This report follows a search among 11 crystals that contain boron. The target is a volume per atom of 10.129 Å³ within 0.400 Å³, and we calculate each candidate with PET-MAD-S 1.6 in UPET 0.3.1. The following table gives the known mean atomic mass for each candidate.

| candidate | mean atomic mass (u) |
|---|---|
| Y2Al3BN6 (Cm) | 29.5 |
| B3SbAsP (P3m1) | 43.3 |
| Cd3Pb3B2C2 (P-6m2) | 100.4 |
| Al2GaBAs4 (P-42m) | 54.3 |
| In2BAs3 (P3m1) | 77.5 |
| AlIn2BN4 (Pm) | 40.4 |
| BSi2As (I-42d) | 35.5 |
| RuB2 (Pmmn) | 40.9 |
| GaB2P3 (Imm2) | 30.7 |
| LuRuB (P-62m) | 95.6 |
| Ti3VB4 (Pm) | 29.7 |

The choice follows a trend from earlier results for crystals that contain boron: where the mean atomic mass is higher, the volume per atom is mostly larger.

Our first calculation, for Al2GaBAs4, yields a volume per atom of 20.327 Å³.

We are above the target and move to a lower mean atomic mass: Ti3VB4, at 29.7 u, yields 10.225 Å³.

This crystal is the one the search looks for, so it ends here.